Among 11 crystals that contain antimony, which one has a shear modulus equal to 24.20 GPa, to within 0.90 GPa? We answer this by calculating the shear modulus of candidates in turn, using PET-OMAD-S in UPET 0.3.1. Earlier calculations have provided the mean nearest-neighbour distance for every candidate. These are collected in the following table.

```json
[
  {"candidate": "SrMg2Sb2", "structure": "P-3m1", "mean nearest-neighbour distance (Å)": 2.96},
  {"candidate": "ScSbTe2S", "structure": "Cm", "mean nearest-neighbour distance (Å)": 2.74},
  {"candidate": "Mg4Cu4Sn3Sb", "structure": "P-43m", "mean nearest-neighbour distance (Å)": 2.66},
  {"candidate": "B4SbP3", "structure": "P-43m", "mean nearest-neighbour distance (Å)": 2.01},
  {"candidate": "Ga2In2SbP3", "structure": "Cmm2", "mean nearest-neighbour distance (Å)": 2.46},
  {"candidate": "Ca2SnSb", "structure": "Amm2", "mean nearest-neighbour distance (Å)": 3.09},
  {"candidate": "AlGaBSb3", "structure": "Imm2", "mean nearest-neighbour distance (Å)": 2.49},
  {"candidate": "Mg3Sb", "structure": "Cu3Au type", "mean nearest-neighbour distance (Å)": 3.17},
  {"candidate": "Al4Sb3As", "structure": "I-42m", "mean nearest-neighbour distance (Å)": 2.55},
  {"candidate": "Nb2BiSbS4", "structure": "P-3m1", "mean nearest-neighbour distance (Å)": 2.54},
  {"candidate": "Bi4SbAs3", "structure": "R3m", "mean nearest-neighbour distance (Å)": 2.85}
]
```

Previous results for crystals that contain antimony suggest that a larger mean nearest-neighbour distance generally accompanies a lower shear modulus. The choice of candidate is guided by this.

We begin with Ga2In2SbP3, and its shear modulus is found to be 30.42 GPa. That is too high, so we turn to a crystal with a larger mean nearest-neighbour distance: Nb2BiSbS4, whose mean nearest-neighbour distance is 2.54 Å. It gives 23.85 GPa. With this result we have found the crystal sought, and the search ends.